### Adjusting the biaxial strain in the (100) plane to bring Si2SnO6 (C222) to a target mean nearest-neighbour distance

Aim: find the biaxial strain in the (100) plane at which Si2SnO6 (C222) has a mean nearest-neighbour distance of 1.667 Å (tolerance 0.001 Å). Method: PBE, run in VASP 6.6.1. Possible settings for the runs: -1.5, 0, +1.5 and +3 % only.

Starting at 0 % gives 1.661 Å. The result is too low, and stretching a crystal usually moves its atoms apart. Moved to +1.5 % accordingly, which gives 1.664 Å. The last two runs, joined by a straight line, meet the target at roughly +3.0 %. Using +3 %, the nearest available, gives 1.668 Å. This is close enough to 1.667 Å, so the search ends here, after three runs.